Finding the share of Sb replaced by As that gives Al2GaInSb4 (Pm) the wanted band gap

We need the share of Sb replaced by As that brings the band gap of Al2GaInSb4 (Pm) to 0.167 eV, within 0.001 eV. Runs are made with PBE in Quantum ESPRESSO. The input structures had already been relaxed using PBEsol. Results can be obtained only for 0, 25, 50 and 75 %.

First run, at 75 %: 0.000 eV. Too low on the first run, which used an end setting. The remaining settings all lie on one side. Next: 25 %. Result: 0.167 eV. This falls within the tolerance, and the search is done.